## Searching crystals that contain aluminium for a chosen formation energy

This example shows how to search 11 crystals that contain aluminium for a formation energy of −3.027 eV/atom, to within 0.080 eV/atom, by calculating the formation energy of one candidate at a time with LDA in SIESTA. Before we begin, it helps to look at the mean nearest-neighbour distance of each candidate, known from earlier calculations.

```
candidate   structure  mean nearest-neighbour distance (Å)
Y2AlInN4         P3m1                                2.075
AlBSb2            R3m                                2.378
AlW              Cmmm                                2.667
ScAl5N6           R32                                1.911
AlGaCu2Te4        I-4                                2.567
Al2GaInSe6      P-3m1                                2.518
AlGaBiP          Pmm2                                2.483
Al3RhRu2         Pmmm                                2.555
Al2Ni            Immm                                2.502
AlIn2N3         P-3m1                                2.191
ScAlGa2O6          R3                                1.910
```

Among crystals that contain aluminium, a larger mean nearest-neighbour distance has mostly gone with a higher formation energy in earlier results, and this helps us decide what to try next. First, ScAl5N6: the calculation gives −1.889 eV/atom. Too high. Following the rule of thumb, we move to a smaller mean nearest-neighbour distance and try ScAlGa2O6 (1.910 Å), which gives −3.045 eV/atom. This is close enough, so this crystal is our answer after two runs.